Calculations with LDA in SIESTA determine the biaxial strain in the (0001) plane at which the Fermi velocity of MgBi (WC type) comes to 10.122 ×10⁵ m/s, within 0.040 ×10⁵ m/s. Settings other than -2, -1, 0, +1 and +2 % are not available.

The search begins at 0 %, giving 10.388 ×10⁵ m/s. Too high. One run gives no direction, so a second is made at -1 %: 10.531 ×10⁵ m/s. A straight line through the last two runs reaches the target at about +1.9 %. The nearest available setting, +2 %, gives 9.879 ×10⁵ m/s. By a straight line through the last two results, the target lies at about +0.9 %. Run at the nearest setting, +1 %: 10.147 ×10⁵ m/s. The result is within the tolerance, so the search stops here, after four runs.